### Searching among crystals that contain oxygen for a given band gap

The task: find which of 10 crystals that contain oxygen reaches a band gap of 4.625 eV, within 0.200 eV, calculating one candidate at a time with LDA in ABINIT. The structures were relaxed beforehand with r2SCAN+D3(BJ). Known values of mean atomic mass for the candidates:

```
candidate         mean atomic mass (u)
BaO (P4/nmm)                        77
BaP2H4O4 (Ccce)                     24
CO2 (Cmce)                          15
RuO4 (C2/c)                         33
PdO2 (CdI2 type)                    46
SnO (Pmn2_1)                        67
AuO2F6 (P-1)                        38
SnPbO2 (P4mm)                       89
Si2H2O3 (R-3)                       15
NiO2 (CdI2 type)                    30
```

The choice is guided by earlier results for crystals that contain oxygen: where the mean atomic mass is higher, values of band gap are mostly lower.

Calculated first, SnO gives 1.327 eV. That is too low, so a crystal with a lower mean atomic mass comes next: NiO2, with 30 u. It gives 0.641 eV. Moving to NiO2 took the result away from the target, so the mean atomic mass is only a rough guide. The search goes on. Since the value falls short, we look for a lower mean atomic mass and choose CO2, with 15 u. Its result is 6.368 eV. By a straight line through the last two points, the target lies at a mean atomic mass near 20 u. The closest candidate left, BaP2H4O4 at 24 u, yields 4.635 eV. The search therefore ends here with the crystal sought.